**Search over biaxial strain in the (001) plane for a prescribed mean nearest-neighbour distance of Al2Cu (antifluorite)**

Target: mean nearest-neighbour distance of Al2Cu (antifluorite) equal to 2.456 Å, tolerance 0.001 Å. Variable: biaxial strain in the (001) plane. Method: LDA. Program: SIESTA. Runs are available only at the following settings: -3, -2, -1 and 0 %.

First run: setting 0 %, result 2.465 Å. The current result is too high. It is known that stretching a crystal usually moves its atoms apart. Accordingly, -2 % is chosen next. Result: 2.446 Å. A straight line through the two most recent results crosses the target at approximately -0.9 %. Calculated at -1 %: 2.456 Å. The tolerance is met. No further runs are made.